Selection of a crystal by bulk modulus from crystals that contain cadmium

Which of 10 crystals that contain cadmium has a bulk modulus of 155.8 GPa, within 4.0 GPa? To answer this, PBEsol calculations in VASP 6.6.1 were run for one candidate at a time.

Each candidate's formation energy, as obtained in earlier calculations, is given in the following table.

```
candidate    structure  formation energy (eV/atom)
Mg6CdO7         I4/mmm                       −2.51
MgCdO2          P4/mmm                       −1.81
CdTe         NiAs type                       −0.23
MgZn2CdS4           Pm                       −0.90
Zn3CdTe4         P-43m                       −0.39
MgCdSe2           R-3m                       −0.85
Cd6Te5Se            Cm                       −0.40
Mg3CdTe2SeS       Pmm2                       −0.88
Cd4TeSe3          Pmm2                       −0.51
Zn3CdSeS3          R3m                       −0.71
```

Earlier data on crystals that contain cadmium linked a higher formation energy with a lower bulk modulus in most cases. This relation, limited to crystals that contain cadmium, directed the search.

1. For Cd4TeSe3, the first candidate, the result was 49.0 GPa.
2. The result lay below the target. The next candidate, Mg6CdO7, had a lower formation energy (−2.51 eV/atom) and gave 155.3 GPa.

This crystal met the target, so the search stopped here.